Target surface energy search in films that contain silver

Using LAMMPS with EAM, candidates from 11 films that contain silver are calculated one by one until one has a surface energy of 1.03 J/m² within 0.02 J/m².

Earlier calculations give the mean nearest-neighbour distance of each candidate:

<table>
<tr><th>candidate</th><th>crystal structure</th><th>film</th><th>mean nearest-neighbour distance (Å)</th></tr>
<tr><td>AgAu(110)</td><td>P4/mmm</td><td>6.2 Å</td><td>2.77</td></tr>
<tr><td>Ag2Au7(10-10)</td><td>P-31m</td><td>8.6 Å</td><td>2.75</td></tr>
<tr><td>AlAg(11-20)</td><td>WC type</td><td>5.9 Å</td><td>2.75</td></tr>
<tr><td>CoCuAg(010)</td><td>P2_1/m</td><td>6.7 Å</td><td>2.51</td></tr>
<tr><td>AgPb(110)</td><td>CsCl type</td><td>10.4 Å</td><td>3.03</td></tr>
<tr><td>Al2CuAg2(001)</td><td>C2/m</td><td>4.6 Å</td><td>2.72</td></tr>
<tr><td>TaAg3(111)</td><td>Cu3Au type</td><td>7.2 Å</td><td>2.81</td></tr>
<tr><td>Al6Ag(100)</td><td>C2/m</td><td>4.3 Å</td><td>2.71</td></tr>
<tr><td>Cu4Ag3Pt(11-20)</td><td>R3m</td><td>5.4 Å</td><td>2.57</td></tr>
<tr><td>Ag3Au(111)</td><td>Cu3Au type</td><td>4.8 Å</td><td>2.76</td></tr>
<tr><td>Al4Ag(100)</td><td>C2/m</td><td>8.2 Å</td><td>2.74</td></tr>
</table>

Among films that contain silver, earlier results show that a larger mean nearest-neighbour distance mostly goes with a lower surface energy, and the choice follows this.

1. With Al4Ag(100) as the starting point, the result is 1.10 J/m².
2. Too high. Turning to a larger mean nearest-neighbour distance, the next candidate is AgAu(110) (2.77 Å), which gives 1.03 J/m².

This is the crystal that was looked for. It meets 1.03 J/m², and the search needed two runs.